## Ni (fcc): setting the lattice parameter a by share of Ni replaced by Pd

The question is which share of Ni replaced by Pd brings the lattice parameter a of Ni (fcc) to 3.4566 Å, within 0.0200 Å. Calculations with PBEsol in VASP answer it. Runs are possible only at 0, 25, 75 and 100 %.

The first run, at 100 %, gives 3.8729 Å. The first setting lay at the edge of the range. The resulting value was too high. The search could only continue in one direction. It continued with 75 %. The value there is 3.7906 Å.

Right direction, too small a step. The next setting is 25 %. It yields 3.5856 Å. The last step went the right way, but not far enough. The next run goes further, to 0 %. It gives 3.4618 Å. This run, at 0 %, hits the target with 3.4618 Å.